The biaxial strain in the (001) plane at which the mean nearest-neighbour distance of BaPCl (Cc) reaches 2.5576 Å, within 0.0006 Å, is sought. It is determined by calculations with r2SCAN in VASP. The available settings are restricted to -3, -2, -1 and 0 %.

Starting at 0 %, the calculation yields 2.5635 Å. The current value being too high, the next setting is taken on the side indicated by the fact that stretching a crystal usually moves its atoms apart. At −1 %, 2.5601 Å is found. A straight line through the last two runs reaches the target at about −1.7 %. The nearest available setting, −2 %, gives 2.5577 Å. Agreement with the target within the tolerance is reached, and the search is closed, three runs having been made.

The calculations referred to above are collected in the table that follows, listed in sequence.

```json
[
  {"strain (%)": 0, "mean nearest-neighbour distance (Å)": 2.5635},
  {"strain (%)": -1, "mean nearest-neighbour distance (Å)": 2.5601},
  {"strain (%)": -2, "mean nearest-neighbour distance (Å)": 2.5577}
]
```